## Finding a crystal with a chosen minimum direct gap among crystals of space group Pmm2

Among 12 crystals of space group Pmm2, we search for one with a minimum direct gap of 1.7 eV within 0.1 eV, calculating each candidate separately with rVV10 in VASP 6.6.1.

Values of formation energy from earlier calculations are collected for all candidates in the following table.

```
candidate  formation energy (eV/atom)
AlGaS2Br2                       −1.01
TaSn2BiO6                       −1.86
AlB3As2N2                       −0.03
GaB3P2N2                        −0.10
SrPbPBr                         −0.86
SrPbPCl                         −0.95
Sr2TaBiO6                       −2.63
Ga2B2PN3                        −0.04
TaPb2BiO6                       −1.88
WMo3Te8                         −0.12
Ba2TaBiO6                       −2.64
GaB3As2N2                        0.15
```

For crystals of space group Pmm2, earlier results show that a higher formation energy mostly goes with a smaller minimum direct gap, and the choice of candidates followed this trend.

For the first candidate, AlB3As2N2, the result is 1.0 eV.

Since the value is too low, the next candidate is TaSn2BiO6, with a lower formation energy of −1.86 eV/atom. Its result is 1.6 eV.

This is within the tolerance, and the search ended after two runs with this crystal.